In this exercise, the biaxial strain in the (11-20) plane is varied until the mean nearest-neighbour distance of ZnTe (wurtzite) lies within 0.0030 Å of 2.6683 Å. The mean nearest-neighbour distance is calculated with r2SCAN in VASP 6.6.1. Runs can only be set up at the following settings: -3, -1.5, 0, +1.5 and +3 %.

Starting at 0 %, the result is 2.6468 Å. So far the result is too low, and it is known that stretching a crystal usually moves its atoms apart. The search therefore continues with +3 % and obtains 2.6667 Å. Since this is within the tolerance, no further runs are needed. In total the search took two runs.